Which strain along [001] under uniaxial stress gives HfSO (P2_13) a volume per atom of 14.845 Å³, within 0.010 Å³? Runs with PBEsol in the unnamed code settle this. The available settings are -3, -1.5, 0, +1.5 and +3 %. Runs cannot be performed anywhere else.

We start at 0 % and obtain 14.994 Å³. The current result is too high. Given that stretching a crystal usually gives it more volume, -1.5 % is the sensible next choice, and it yields 14.917 Å³. A straight line through the two latest results meets the target near -2.9 %, so the next run is at -3 %: 14.840 Å³. That lies within the tolerance, and the search is complete after three runs.